We search 12 crystals of space group R32 that contain oxygen for a volume per atom of 10.01 Å³ within 0.20 Å³, running PBEsol in Quantum ESPRESSO 7.5 for one candidate after another. The candidates and their known mean atomic masses are listed here.

| candidate | mean atomic mass (u) |
|---|---|
| ZrAl2PbO6 | 44.84 |
| KTa2AgO6 | 60.49 |
| BaAl2SnO6 | 40.60 |
| ScIn3O6 | 48.54 |
| YScAl2O6 | 28.38 |
| SrTiAl2O6 | 28.54 |
| LaYAl2O6 | 37.78 |
| CuP2HO6 | 22.25 |
| SrY2TiO6 | 40.93 |
| ZnSnO3 | 46.42 |
| KCd2BO3F2 | 40.08 |
| VAlO3 | 25.18 |

Previous results for crystals of space group R32 that contain oxygen show mean atomic mass and volume per atom rising together in most cases, with a higher mean atomic mass usually paired with a larger volume per atom. This guides the selection.

First, YScAl2O6 is calculated, giving a volume per atom of 9.70 Å³. Too low. The next candidate, SrTiAl2O6, has a higher mean atomic mass of 28.54 u and gives 10.05 Å³. This crystal meets the target of 10.01 Å³ within tolerance, so the search stops.